**Finding the strain along [110] under uniaxial stress at which BaO2 (I4/mmm) reaches a target density**

We sought the strain along [110] under uniaxial stress at which the density of BaO2 (I4/mmm) reaches 5.725 g/cm³, within 0.005 g/cm³, using r2SCAN+D4 calculations in VASP. Only the settings -1.5, -0.75, 0, +0.75 and +1.5 % are accessible in the present set of runs.

At 0 %, the initial calculation yields 5.701 g/cm³. At this stage the result was too low. It is known that stretching a crystal usually lowers its density, so -1.5 % was chosen next, giving 5.748 g/cm³. The linear estimate from the last two runs is about -0.77 %. Choosing the nearest setting, -0.75 %, gives 5.724 g/cm³. The result agrees with the target of 5.725 g/cm³ within the tolerance, so the search stopped here.